In this example we have 12 crystals that contain lithium and want to find one whose band gap is 2.545 eV, within 0.100 eV. The band gap is calculated for one candidate at a time, using PBEsol in VASP 6.6.1.

The formation energy of each candidate is already known from earlier calculations, and the table below lists it.

| candidate | structure | formation energy (eV/atom) |
|---|---|---|
| Li9BiSb2 | Immm | -0.625 |
| Na2Li2VInO6 | Cm | -1.954 |
| BaCaLi2Sb2 | P-3m1 | -0.976 |
| Ba3SrLi4P4 | C2/m | -0.958 |
| LiNO3 | R-3c | -1.103 |
| Li6Tl5Cd | P3m1 | -0.225 |
| Li2FeSe3 | C2/m | -0.679 |
| Li2NbBiS6 | R-3 | -0.589 |
| Li6BiSb | R-3m | -0.610 |
| LiInSn2O6 | R3 | -1.790 |
| SrLiSn | P6_3/mmc | -0.578 |
| NaLiMn3O6 | C2 | -1.814 |

To choose among the candidates, we rely on earlier results for crystals that contain lithium. In those, a higher formation energy has mostly been accompanied by a smaller band gap.

For BaCaLi2Sb2, the first candidate, the result is 0.224 eV. This is too low, so we next try a crystal with a lower formation energy: Na2Li2VInO6, whose formation energy is -1.954 eV/atom. It gives 2.543 eV. So this is the crystal we were looking for, with a result close enough to 2.545 eV. The search took two runs.